## A target maximum zone-centre phonon frequency without LO shift among crystals that contain strontium

Aim: among 15 crystals that contain strontium, find one with a maximum zone-centre phonon frequency without LO shift of 457.7 cm⁻¹, within 30.0 cm⁻¹. Candidates are calculated one by one with PBEsol in GPAW 26.7.0. Earlier calculations already provide the mean nearest-neighbour distances of the candidates, shown here:

```
candidate    structure  mean nearest-neighbour distance (Å)
Sr2HfSnO6         C2/m                                 2.15
Sr6TeCN2        P4/mmm                                 2.70
Sr2PtSO6          C2/m                                 1.89
BaSrZr2O6          R3m                                 2.21
SrTi2PbO6         Pmm2                                 2.03
SrAgP         P6_3/mmc                                 2.76
SrMgS2          P4/mmm                                 2.83
KSr2AsI2         P-6m2                                 3.28
BaSrHf2O6          R3m                                 2.24
Sr2SbH          P4/mmm                                 2.80
BaSrHf2O6         Cmmm                                 2.21
CsSr2AsCl2       P-6m2                                 3.17
SrPbF4          P4/mmm                                 2.51
BaSrTi2O6        Fm-3m                                 2.13
SrIn3       Cu3Au type                                 3.36
```

Earlier results for crystals that contain strontium show that a larger mean nearest-neighbour distance mostly goes with a lower maximum zone-centre phonon frequency without LO shift, which guides the choice.

The search starts with BaSrZr2O6, which gives 814.8 cm⁻¹.

This is too high. The next candidate should have a larger mean nearest-neighbour distance. SrMgS2, at 2.83 Å, gives 305.3 cm⁻¹.

A straight line through the two latest results reaches the target at a mean nearest-neighbour distance of about 2.64 Å. Next is Sr6TeCN2, the closest left at 2.70 Å, giving 451.1 cm⁻¹.

That matches the target of 457.7 cm⁻¹, so this is the crystal sought, found after three runs.